This search asks which pressure gives Si11Sn (C222) a volume per atom of 15.6 Å³, to within 0.1 Å³. Each step is a PBEsol calculation in VASP 6.6.1. Only the settings 0, 3, 6 and 12 GPa are available for calculation.

Starting at 0 GPa, we get 16.0 Å³. The value so far is too high. Since pressure lowers the volume per atom, the next run moves to 6 GPa, which gives 15.2 Å³.

A linear estimate from the last two results points to about 3.0 GPa. We run the closest setting, 3 GPa, and get 15.6 Å³. This result lies close enough to the target of 15.6 Å³, and the search ends after three runs.